Density of Hg4TeSeS2 (P3m1) as a function of biaxial strain in the (11-20) plane

This section finds the biaxial strain in the (11-20) plane giving Hg4TeSeS2 (P3m1) a density of 7.496 g/cm³, within 0.010 g/cm³, using PET-OMat-S calculations in UPET. Runs exist for -3, -2, -1 and 0 % only. Other settings are not covered.

The search starts at 0 %, which gives 7.341 g/cm³. The current value is too low. Since stretching a crystal usually lowers its density, the next setting is -1 %, which gives 7.410 g/cm³. A linear estimate based on the last two runs gives -2.2 %. The closest available setting is -2 %. It yields 7.473 g/cm³. The last step moved in the right direction but not far enough. The next run, at -3 %, gives 7.534 g/cm³. No setting reaches the target. -3 % and -2 % are neighbouring settings whose results bracket 7.496 g/cm³, but neither lies within the tolerance. The closest is -2 %, with 7.473 g/cm³. Linear interpolation between the two results reaches 7.496 g/cm³ at about -2.4 %.